Among 13 crystals that contain magnesium, a crystal with a formation energy of -1.9246 eV/atom is sought, with a tolerance of 0.1000 eV/atom. Each candidate is calculated in turn, using MACE-MPA-0 in MACE.

For each candidate, the volume per atom is available from earlier calculations. The table that follows gives these values.

| candidate | volume per atom (Å³) |
|---|---|
| MgZn2CdO4 (I4/mmm) | 11.0 |
| MgPbSeC (R3m) | 23.8 |
| CaMgV2P4 (P4/mmm) | 17.5 |
| LaMg2Mn (P4/mmm) | 23.5 |
| Mg6ZnO7 (R-3m) | 9.7 |
| Mg2Pb4SeS5 (P3m1) | 32.1 |
| MgHg4O5 (R3m) | 17.2 |
| MgCd2SnO4 (Amm2) | 15.5 |
| MgHg3Te4 (Cm) | 36.5 |
| MgAl10In (C2/m) | 17.6 |
| MgZrAl2O6 (R32) | 9.7 |
| MgNb2O5 (Cmcm) | 12.6 |
| Mg2SbCl (R3m) | 26.6 |

Earlier results for crystals that contain magnesium point to a relation between volume per atom and formation energy. A larger volume per atom mostly comes with a higher formation energy. The search is guided by this relation. Beginning with MgZrAl2O6, the calculated formation energy is -3.0809 eV/atom. Being below the target, this calls for a candidate with a larger volume per atom. MgAl10In, at 17.6 Å³, gives 0.0499 eV/atom. A straight line through the last two points indicates a volume per atom of about 12.6 Å³, and MgNb2O5, whose volume per atom of 12.6 Å³ is the nearest among the rest, returns -2.6128 eV/atom. Line through the last two results: volume per atom ≈ 13.9 Å³. Nearest candidate left is MgCd2SnO4 at 15.5 Å³. It gives -1.4752 eV/atom. The search closes here without a result. The rule that guided it, applied to the values obtained, calls for a volume per atom from 12.6 Å³ to 15.5 Å³. No untried candidate lies in that range. Of the crystals computed, MgCd2SnO4 came closest, with -1.4752 eV/atom.